The task for MgI2 (CdI2 type) is to find the biaxial strain in the (0001) plane that brings its mean nearest-neighbour distance to 2.8940 Å, within 0.0010 Å, using CHGNet 0.3.0+D3(BJ) calculations in the chgnet package. Available settings for the runs: -2, -1, 0, +1 and +2 %, and no others.

Starting point 0 % yields 2.9034 Å. With the value too high and the fact that stretching a crystal usually moves its atoms apart, −1 % is the next setting to run. It yields 2.8972 Å. Right direction, too short a step. Moving on to −2 % gives 2.8946 Å. This meets the tolerance. Search finished.